Using the pressure to reach a given density for As2Se3 (C2/m)

Using VASP with r2SCAN+D3(BJ), we search for the pressure at which the density of As2Se3 (C2/m) equals 5.8 g/cm³ within 0.1 g/cm³. Calculations can only be run at the following settings: 0, 1.5, 3 and 4.5 GPa.

We start at 0 GPa, which gives 5.4 g/cm³. Our value is too low. It is known that pressure raises the density, so the search continues with 3 GPa. This gives 5.8 g/cm³. The target of 5.8 g/cm³ is met within the tolerance, and the search ends here.